### Identifying a crystal with a given mean nearest-neighbour distance among crystals of three elements

For 13 crystals of three elements, the mean nearest-neighbour distance is computed candidate by candidate with PET-MAD-S 1.6 in UPET until one reaches 1.980 Å within 0.040 Å.

Prior values of mean atomic mass for every candidate are given in the table below.

| candidate | structure | mean atomic mass (u) |
|---|---|---|
| LiInS2 | P3m1 | 46.47 |
| Ga4Sb3As | P3m1 | 89.89 |
| W2MoO9 | P4/mmm | 50.64 |
| Li2AuSn | F-43m | 82.39 |
| Al7InN8 | Cmmm | 25.98 |
| HfZnF6 | R-3 | 44.73 |
| Si2PbN4 | Pm | 45.63 |
| LuVO4 | I4_1/amd | 48.32 |
| Si5PbN8 | I-4 | 32.83 |
| TiNbS4 | Pmn2_1 | 44.84 |
| CsGeBr3 | cubic perovskite | 89.05 |
| Sc5AlN6 | P31m | 27.98 |
| LiMgSn | half-Heusler | 49.98 |

Candidates are ordered using a trend found earlier for crystals of three elements, in which a higher mean atomic mass mostly goes with a larger mean nearest-neighbour distance.

The first candidate, LiMgSn, gives a mean nearest-neighbour distance of 2.780 Å. The next candidate, Sc5AlN6, has a lower mean atomic mass of 27.98 u, chosen because the last result was too high. Its result is 2.050 Å. This is above the target, so the next candidate has a lower mean atomic mass: Al7InN8, with a mean atomic mass of 25.98 u. It gives 1.991 Å. The target of 1.980 Å is met by Al7InN8, with 1.991 Å, after three runs in total.